## Screening films that contain lithium for a target electron affinity

Aim: among 9 films that contain lithium, find one with an electron affinity of 4.079 eV, within 0.100 eV. Candidates are calculated one by one with PBE+D3(BJ) in Quantum ESPRESSO 7.5. The crystal structures were relaxed beforehand with PBEsol. Candidates and their band gap from prior calculations:

| candidate | crystal structure | film | band gap (eV) |
|---|---|---|---|
| Li2Ga2TeS3(11-20) | – | 8 Å, Te at the surface | 1.7 |
| Li3Cu2Br5(001) | – | 14 Å, Cu at the surface | 0.8 |
| Li2Ga2S3O(11-20) | – | 8 Å, O at the surface | 2.3 |
| LiBr(001) | – | 14 Å, Li at the surface | 5.0 |
| Li3Ag2Br5(001) | – | 14 Å, Ag at the surface | 1.1 |
| Li2Ga2SeS3(11-20) | – | 8 Å, Se at the surface | 2.0 |
| LiGaS2(11-20) | – | 8 Å, S at the surface | 2.2 |
| CaLi2GeO4(100) | I-42m | 12.8 Å | 3.6 |
| Na2Li3Br5(001) | – | 14 Å, Na at the surface | 4.7 |

Among films that contain lithium, those with a larger band gap have mostly had a smaller electron affinity in earlier results. The choice follows this trend. For Li2Ga2S3O(11-20), calculated first, the result is 3.476 eV. A smaller band gap should raise the result. Candidate Li2Ga2TeS3(11-20) (1.7 eV) gives 4.044 eV. This crystal meets the target within tolerance, found after two runs. End of search.